We looked for the share of C replaced by Si at which the volume per atom of CN (Pnnm) comes to 6.1 Å³, allowing a tolerance of 0.3 Å³. Each run used r2SCAN in VASP 6.6.1. Calculations are available only at the following settings: 0, 25, 50, 75 and 100 %.

A first calculation at 25 % yields 7.5 Å³. That is too high, and one run alone does not show which way to move, so a second run was made at 0 %. It gives 6.2 Å³. That is close enough to the target of 6.1 Å³, and the search ends.